Exercise: search 11 crystals that contain silicon for a density of 7.91 g/cm³. The tolerance is 0.20 g/cm³. We calculate one candidate at a time with optB88-vdW in CP2K.

The following table lists the mean atomic mass of each candidate, which is known beforehand.

```
candidate,structure,mean atomic mass (u)
ZnSi4PbN2,P-6m2,51.62
NbW2MoSi6Ge2,Pm,72.53
V2W2Si5Ge3,Pm,68.99
TiNbSi2Ge2,C2,57.03
WSiC2,P3m1,58.99
Si2GeC3,Cm,27.47
HgPdSi2,Cmcm,90.80
PtSi2,fluorite,83.75
Ca3LaSi8,P-4m2,40.32
Ti6VW3Si6,P312,66.14
Hf2Ni3Si4,Cmce,71.71
```

For crystals that contain silicon, earlier results link the mean atomic mass to the density. A higher mean atomic mass mostly comes with a higher density. The search follows this trend.

1. First we take Ti6VW3Si6. Its density is 7.27 g/cm³.
2. This is too low. So we choose a crystal with a higher mean atomic mass: Hf2Ni3Si4, with 71.71 u. It gives 8.72 g/cm³.
3. We draw a straight line through the last two results. It reaches the target near a mean atomic mass of 68.60 u. The closest candidate left is V2W2Si5Ge3 (68.99 u), which gives 8.02 g/cm³.

This lies within the tolerance. The search therefore stops at this crystal.